# Identifying a crystal with a given maximum zone-centre phonon frequency without LO shift among crystals that contain yttrium

We search 12 crystals that contain yttrium for one with a maximum zone-centre phonon frequency without LO shift of 203 cm⁻¹ within 20 cm⁻¹, calculating maximum zone-centre phonon frequency without LO shift with PET-OMat-S in UPET for one candidate at a time.

Previously calculated volumes per atom for all candidates are as follows.

```
candidate  structure  volume per atom (Å³)
CsYAg8          C2/m                27.347
LiYTe2          R-3m                28.837
Y2AlGaPd8       Cmmm                17.767
YAlIn2N4          Pm                15.151
YTlAu2       Heusler                22.391
YScGa2N4        P4mm                11.787
YMgCdAu        F-43m                21.811
YCd3           Fm-3m                23.276
YAlN2             C2                14.131
Y2ZnSnS6       P-6m2                24.349
YScBN3          Imm2                11.952
Y3Sc4N7           Cm                12.950
```

Among crystals that contain yttrium, previous calculations indicate that those with a larger volume per atom mostly have a lower maximum zone-centre phonon frequency without LO shift, which is used to select the next candidate.

The first candidate, Y3Sc4N7, gives a maximum zone-centre phonon frequency without LO shift of 593 cm⁻¹. Since the result is too high, the next candidate has a larger volume per atom. YTlAu2, with 22.391 Å³, gives 92 cm⁻¹. A linear estimate in volume per atom gives about 20.299 Å³. The best match left is YMgCdAu (21.811 Å³), with 191 cm⁻¹. The crystal therefore matches the target of 203 cm⁻¹ within tolerance, after three runs.